PET-MAD-S 1.6 calculations in UPET are used to find the share of Mo replaced by Nb at which WMo (Cmmm) has a lattice parameter a of 3.1664 Å, to within 0.0010 Å. Only the settings 0, 6.25, 12.5 and 25 % are open for runs.

The first run, at 0 %, gives 3.1564 Å.

With the first run at one end of the range and its value too low, there is only one direction left to search. 12.5 % comes next and yields 3.1665 Å.

Result at 12.5 %: 3.1665 Å, which meets the target.